# SnO2 (rutile): finding the biaxial strain in the (100) plane that gives the wanted band gap

I wanted the biaxial strain in the (100) plane at which SnO2 (rutile) has a band gap of 2.84 eV, to within 0.04 eV. To find it, I ran B3LYP in the unnamed code. Structure relaxation was done earlier with HSE06, and I kept those structures here. I have -3, -1.5, 0, +1.5 and +3 % to choose from when setting up runs, and nothing in between.

At 0 % the result is 3.18 eV. Since the result is too high and I could not yet tell which way to move, I tried +1.5 %: 3.00 eV. By a straight line through the two latest results the target lies at about +2.8 %. At +3 %, the closest available, I get 2.81 eV. That is close enough to 2.84 eV, so I ended the search here.